Which of the crystals of space group P4/m has the required elastic constant C33

Among 14 crystals of space group P4/m, we seek one whose elastic constant C33 is 172 GPa, to within 10 GPa. Each candidate is calculated in turn with PBEsol, using the unnamed code.

For each candidate, the formation energy has already been calculated. The table gives these values.

| candidate | formation energy (eV/atom) |
|---|---|
| Li2WGeO6 | -1.9760 |
| Li2WSnO6 | -1.9620 |
| Li2WSiO6 | -2.2716 |
| ReMoS6 | -0.2743 |
| Li2ZrWO6 | -2.4878 |
| Li2NbBiO6 | -1.7797 |
| Ta2Al3 | -0.2359 |
| Li2TiWO6 | -2.4358 |
| Li2NbVO6 | -2.3508 |
| Li2TaNbO6 | -2.5992 |
| Ta2Ga3 | -0.1899 |
| Ti4NbRu5 | -0.6484 |
| Ta2In3 | 0.2276 |
| Li2WPbO6 | -1.6559 |

Since earlier results for crystals of space group P4/m show that a higher formation energy mostly accompanies a lower elastic constant C33, we let the formation energy guide the choice.

We begin with Ti4NbRu5, for which the calculation gives 435 GPa.

This is too high, so a crystal with a higher formation energy is taken next: Ta2In3, with a formation energy of 0.2276 eV/atom. It gives 175 GPa.

The value is within the tolerance of the target, and this crystal is the one sought.